We searched for the pressure that gave S (P3_221) a density of 2.817 g/cm³, within 0.030 g/cm³. The calculations used PBE+D3(BJ) in ABINIT 10.8.3. The available settings were 0, 1.5, 3 and 4.5 GPa. No others could be used.

The search began at 0 GPa, which gave 2.236 g/cm³.
We had a value that was too low. The physics was clear: pressure raises the density. So 1.5 GPa came next. Its result was 2.498 g/cm³.
A linear estimate put the target at about 3.3 GPa. The next run used 3 GPa, the nearest setting. Result: 2.674 g/cm³.
From the last two runs, a straight line gave about 4.2 GPa. We took 4.5 GPa, the closest available. It gave 2.814 g/cm³.
That met the tolerance. The search was over after four runs.